Using GPAW with RPBE, the mean nearest-neighbour distance is calculated for candidates from 10 crystals that contain lanthanum, one at a time, until one reaches 2.7832 Å within 0.0400 Å.

The table below lists the known mean atomic mass of each candidate.

```
candidate   structure  mean atomic mass (u)
LaScAl2O6       Fm-3m                  33.4
LaSn3      Cu3Au type                 123.8
LaIn3      Cu3Au type                 120.8
LaP         rock salt                  84.9
LaMn2Si2       I4/mmm                  61.0
LaRu2P2        I4/mmm                  80.6
LaNi2P2        I4/mmm                  63.6
LaNi2Sn2       I4/mmm                  98.7
LaTaP2Cl2        R-3m                  75.5
LaBi3      Cu3Au type                 191.5
```

Previous results show a tendency, within crystals that contain lanthanum, for a higher mean atomic mass to go with a larger mean nearest-neighbour distance. This informs the order in which candidates are examined.

A first calculation, for LaSn3, returns 3.4338 Å.

The result lies above the target. The next choice, LaNi2P2, has a lower mean atomic mass of 63.6 u and gives 2.4870 Å.

Drawing a straight line through the two latest results gives a mean atomic mass of about 82.4 u. LaRu2P2, with 80.6 u, is the nearest of those remaining and gives 2.5348 Å.

This is too low, so a crystal with a higher mean atomic mass comes next: LaNi2Sn2, whose mean atomic mass is 98.7 u. It gives 2.7378 Å.

The result lies below the target. The next choice, LaIn3, has a higher mean atomic mass of 120.8 u and gives 3.4225 Å.

No crystal meeting the requirement was identified. The results gathered so far, together with the selection rule, indicate a mean atomic mass in the range 98.7 u to 120.8 u. There is no untried candidate in that range. Of the crystals examined, LaNi2Sn2 came nearest, at 2.7378 Å.